Finding the biaxial strain in the (110) plane that gives CaTl2Si2 (P4mm) a chosen strain normal to the plane

At which biaxial strain in the (110) plane does the strain normal to the plane of CaTl2Si2 (P4mm) reach -0.6 %, within 0.1 %? PBE calculations in GPAW 26.7.0 answer this. Only -1, -0.5, +0.5 and +1 % are available as settings for the runs.

A first run at -1 % returns 0.7 %. The current result is too high. We use the fact that a crystal that is stretched in a plane usually gets thinner across it and choose +0.5 % as the next setting. This run gives -0.3 %. Through the last two results, a straight line hits the target near +0.95 %. At +1 %, the nearest setting we can use, we get -0.6 %. We accept this result, since it falls within the tolerance around the target -0.6 %. The search ends after three runs.